W3Mo2C5 (Cm): locating a target in-plane stress as a function of biaxial strain in the (100) plane

The biaxial strain in the (100) plane at which the in-plane stress of W3Mo2C5 (Cm) reaches -6.40 GPa, within 0.90 GPa, is determined from SevenNet-0 calculations performed with SevenNet. The accessible settings were limited to -1.5, -0.75, +0.75 and +1.5 %, and no intermediate values were considered.

The first run, at +1.5 %, gives 7.68 GPa. Because more stretching needs more tensile stress and the current value was too high, -0.75 % was chosen for the next run, giving -4.25 GPa. A straight line through the last two runs reaches the target at about -1.16 %. The nearest available setting, -1.5 %, gives -8.77 GPa. No setting meets the tolerance. The neighbouring settings -1.5 % and -0.75 % give results either side of the target of -6.40 GPa, but neither lies close enough. The nearer is -0.75 %, with -4.25 GPa, and a straight line between the two results reaches -6.40 GPa at about -1.11 %.